**Tuning the energy above the undeformed crystal of Cu (fcc) by biaxial strain in the plane normal to [111]**

This search concerned the biaxial strain in the plane normal to [111] needed for Cu (fcc) to reach an energy above the undeformed crystal of 3.3 meV/atom, within 0.6 meV/atom. The energy above the undeformed crystal was calculated with r2SCAN, using the unnamed plane-wave code. Only the settings +0.42, +0.83, +1.25, +1.67, +2.08 and +2.5 % were available for the runs.

The first run, at +0.42 %, gave 0.4 meV/atom. At this stage the result was too low. It is known that the energy rises as the crystal is deformed further, so the search moved to +0.83 %. There the value was 1.5 meV/atom.

The change had been in the right direction but too small, so +1.25 % was tried next and gave 3.3 meV/atom. This was within the tolerance, and the search ended there.